The question was what biaxial strain in the (001) plane brings the density of C (diamond) to 3.62 g/cm³, give or take 0.01 g/cm³. I searched for the answer with SevenNet-l3i5 in SevenNet. Runs are possible only at -2.4, -1.2, 0, +1.2 and +2.4 %.

I started at +2.4 % and got 3.40 g/cm³.

The last result was too low, and since stretching a crystal usually lowers its density, 0 % was the sensible next setting. That run gave 3.50 g/cm³.

From a linear estimate based on the last two results, the target should lie near -2.9 %. I ran the closest available setting, -2.4 %, and got 3.62 g/cm³.

So -2.4 % is the answer, with 3.62 g/cm³. I needed three runs to get there.